## Screening crystals of three elements for a target minimum direct gap

I looked for a minimum direct gap of 2.956 eV, within 0.200 eV, among 13 crystals of three elements. Each candidate was calculated in turn, using r2SCAN in GPAW. Before these runs, the structures were relaxed with a different method, PBEsol. These are the known mean atomic masses of the candidates:

\begin{tabular}{lrr}
\hline
candidate & structure & mean atomic mass (u) \\
\hline
K4SnS4 & P-43m & 44.82 \\
AlNO4 & P3\_221 & 17.50 \\
CaCrO4 & I4\_1/amd & 26.01 \\
YAgS2 & R-3m & 65.22 \\
NaRhO2 & R-3m & 39.47 \\
Sn2IF3 & Cmcm & 70.22 \\
LiPF6 & R-3 & 18.99 \\
AlGaO3 & C2/m & 28.94 \\
NaAlS2 & I4\_1/amd & 28.52 \\
CaZn2P2 & P-3m1 & 46.56 \\
NbBiO4 & Cmmm & 60.98 \\
Zn3BeTe4 & P3m1 & 89.44 \\
Al2AsP & F-43m & 39.96 \\
\hline
\end{tabular}

Earlier results help here. For crystals of three elements, those with a higher mean atomic mass mostly show a smaller minimum direct gap. So the mean atomic mass guides the search.

The first candidate was Zn3BeTe4. Its minimum direct gap came out at 2.167 eV.

Too low. Next was Sn2IF3, with a lower mean atomic mass of 70.22 u. The result was 2.822 eV.

That matches 2.956 eV within the tolerance. This is the one. It took two runs.